## On the biaxial strain in the (11-20) plane required for a chosen volume per atom in MnZnSe2 (P3m1)

The task is to determine the biaxial strain in the (11-20) plane that brings the volume per atom of MnZnSe2 (P3m1) to 24.139 Å³ ± 0.020 Å³, by calculations with AM05 in SIESTA 5.4.2. Calculations are available only at -2.4, -1.6, -0.8 and 0 %.

A first calculation at 0 % yields 24.323 Å³.

So far the result is too high. It is known that stretching a crystal usually gives it more volume. The search therefore moves to -1.6 %, which gives 23.989 Å³.

A linear estimate from the last two results puts the target near -0.88 %. The closest setting available, -0.8 %, gives 24.151 Å³.

The target is reached at -0.8 %, which gives 24.151 Å³.